The question here is which share of Ga replaced by In brings the band gap of AlGa4AsP4 (Cm) to 2.595 eV, within 0.050 eV. We answer it with B3LYP calculations in VASP. For the geometry, an earlier relaxation with r2SCAN was used. Runs are possible at 0, 25, 50, 75 and 100 %, and at no other settings.

The first run, at 75 %, gives 1.941 eV. That lies below the target. To see which way to go, a second run is made at 50 %, and it gives 2.175 eV. A straight line through the last two runs reaches the target at about 5 %. The nearest available setting is 0 %, which gives 2.781 eV. The linear estimate from the last two runs is about 15 %. The nearest setting to that is 25 %, and the run there gives 2.591 eV. With this result inside the tolerance, the search is complete after four runs.